The question in this part is which of 11 crystals that contain zinc has a formation energy of -0.5204 eV/atom, within 0.0300 eV/atom, where the formation energy is calculated for one candidate at a time with PBE in the unnamed plane-wave code.

For each of the candidates, the mean nearest-neighbour distance had already been calculated previously, and the values are listed below.

```
candidate      structure  mean nearest-neighbour distance (Å)
Zn2InAgSe4            Cm                                2.516
Zn2NiPd             Pmmm                                2.576
Zn2CdO3               Cm                                2.027
Zn2Cd4TeS5          P3m1                                2.487
Zn3Cd4HgSe8           Cm                                2.557
Zn3Te2Se            P3m1                                2.577
Mg2ZnCdO4           Amm2                                2.005
ZnHgSiTe4            I-4                                2.616
MgZn4S5              R3m                                2.365
ZnPb3Se3S            R3m                                2.596
ZnTe         zinc blende                                2.676
```

For crystals that contain zinc, earlier results indicate that a larger mean nearest-neighbour distance usually goes together with a higher formation energy. This helped in deciding which candidate to try.

The search begins with ZnPb3Se3S, for which the calculation gives -0.4558 eV/atom. The result is too high, which points to a smaller mean nearest-neighbour distance. The next candidate is therefore Zn3Cd4HgSe8, with a mean nearest-neighbour distance of 2.557 Å, and it gives -0.5934 eV/atom. The result is too low, which points to a larger mean nearest-neighbour distance. The next candidate is therefore Zn3Te2Se, with a mean nearest-neighbour distance of 2.577 Å, and it gives -0.5235 eV/atom. That is within the tolerance, which identifies this crystal as the one being searched for.